For Li2TaNbO6 (Fm-3m), the pressure giving a band gap of 2.00 eV (within 0.01 eV) is determined by WC calculations in ABINIT. The crystal structures were relaxed beforehand with r2SCAN. Only the settings 0, 2.5, 5, 7.5 and 10 GPa are accessible to the calculations.

We start at 0 GPa and obtain 1.98 eV. With the value of the first run too low at the extreme setting, the search can proceed in one direction only. It continues with 5 GPa, giving 2.03 eV. Fitting a straight line to the last two runs puts the target near 2.0 GPa. At 2.5 GPa, the nearest available setting, the result is 2.00 eV. The result meets the target of 2.00 eV within tolerance, so the search stops here, after three runs.